Our aim is to find the biaxial strain in the (001) plane at which MgZrO3 (Cm) has a volume per atom of 12.011 Å³, within 0.020 Å³. To this end we carry out a series of rigid-ion Morse calculations in LAMMPS. In answering this, we are restricted to the settings at which a run can be made, namely -3.6, -2.4, -1.2 and 0 %.

The search opens with a run at 0 %, which gives 12.163 Å³. To correct a value that is too high, we use the fact that stretching a crystal usually gives it more volume. It points to −2.4 % as the next setting, for which we find 11.865 Å³. By a linear estimate from the last two runs, the target should lie at about −1.2 %. The run at −1.2 %, the nearest setting available, gives 12.018 Å³. The target is met at −1.2 % with 12.018 Å³, and the search has taken three runs.